Using the share of Bi replaced by Sb to reach a given volume per atom for Nb3Bi (Pm-3n)

At what share of Bi replaced by Sb does the volume per atom of Nb3Bi (Pm-3n) reach 18.924 Å³, to within 0.030 Å³? We answer this with calculations using PET-MAD-S 1.6 in UPET 0.3.1. The set of available settings is limited to 0, 25, 50, 75 and 100 %.

Starting at 100 %, we obtain 18.505 Å³. At the extreme setting the value is too low. With no setting further out to try, the search has to continue on the opposite side, and 75 % is the next candidate. Its result is 18.684 Å³.

From a straight line through the two most recent points, the target lies near 41 %. At 50 %, the nearest available setting, the result is 18.861 Å³. That moved the value the right way, though not far enough. Going further, to 25 %, gives 19.004 Å³. The search ends without a match. Settings 25 % and 50 % are neighbours and their results lie on either side of 18.924 Å³, but both miss the tolerance. Of the two, 50 % comes closest with 18.861 Å³. Joining the two results with a straight line gives an estimate of about 39 % for the target.